The question: which of 14 crystals that contain antimony has a maximum zone-centre phonon frequency without LO shift of 141 cm⁻¹, within 10 cm⁻¹? The maximum zone-centre phonon frequency without LO shift is calculated with vdW-DF-cx in SIESTA 5.4.2, for one candidate at a time.

From earlier calculations we have the bulk modulus of all candidates. The table lists them.

```json
[
  {"candidate": "Li2TaSbO6 (R3)", "bulk modulus (GPa)": 132.9},
  {"candidate": "GaIn3Sb2As2 (R3m)", "bulk modulus (GPa)": 48.3},
  {"candidate": "AlCdSbSe (R3m)", "bulk modulus (GPa)": 51.3},
  {"candidate": "InB3Sb4 (P-43m)", "bulk modulus (GPa)": 77.9},
  {"candidate": "Al2SbAs (P-4m2)", "bulk modulus (GPa)": 59.2},
  {"candidate": "Sb2S3 (R-3m)", "bulk modulus (GPa)": 40.0},
  {"candidate": "Sb2Se3 (R-3m)", "bulk modulus (GPa)": 35.5},
  {"candidate": "In2SbP (P-4m2)", "bulk modulus (GPa)": 50.2},
  {"candidate": "CsCdSb (P4/nmm)", "bulk modulus (GPa)": 21.4},
  {"candidate": "GaTlSb2 (P-4m2)", "bulk modulus (GPa)": 38.8},
  {"candidate": "RbCdSb (P4/nmm)", "bulk modulus (GPa)": 25.1},
  {"candidate": "In2SbAs (P-4m2)", "bulk modulus (GPa)": 46.8},
  {"candidate": "Al3SbAs2 (P3m1)", "bulk modulus (GPa)": 62.8},
  {"candidate": "Sb2Te3 (R-3m)", "bulk modulus (GPa)": 46.8}
]
```

We use a rule from earlier results for crystals that contain antimony. A higher bulk modulus usually comes with a higher maximum zone-centre phonon frequency without LO shift. This guides the choice.

AlCdSbSe comes first. Its maximum zone-centre phonon frequency without LO shift is 338 cm⁻¹. Too high. The next candidate should have a lower bulk modulus. We take CsCdSb (21.4 GPa), which gives 145 cm⁻¹. So this crystal is the one sought. We stop here.